We want to find the pressure at which the lattice parameter b of VCoSe4 (Cmmm) comes to 8.04 Å, to within 0.01 Å, using PET-MAD-S 1.6 calculations in UPET 0.3.1. The calculations can be done at 0, 2.5, 5, 7.5 and 10 GPa and at no other settings.

The first run, at 5 GPa, gives 7.91 Å.

Our current value was too low. Physics helps here: pressure usually shortens the lattice parameters. That fixes the side of the next setting, 2.5 GPa, and the run there gave 7.97 Å.

The last two runs define a straight line that crosses the target at about -0.4 GPa. At 0 GPa, the closest setting we can use, the result is 8.04 Å.

That meets the target of 8.04 Å within the tolerance, which ends the search after three runs.